For TiSnPb2O6 (P4/mmm), we want to find the pressure at which the mean nearest-neighbour distance comes to 2.136 Å, within 0.003 Å. We answer this with calculations using PBE in VASP 6.6.1. The settings available to us are limited to 0, 5, 10 and 15 GPa, so the search has to stay within these values.

Our first calculation is at 0 GPa, and the result is 2.156 Å. Let us use what we know from physics. The current value is too high, and pressure usually brings the atoms closer together. That points us toward 5 GPa, and the calculation gives 2.137 Å. Because this is within the tolerance, the search is finished after two runs.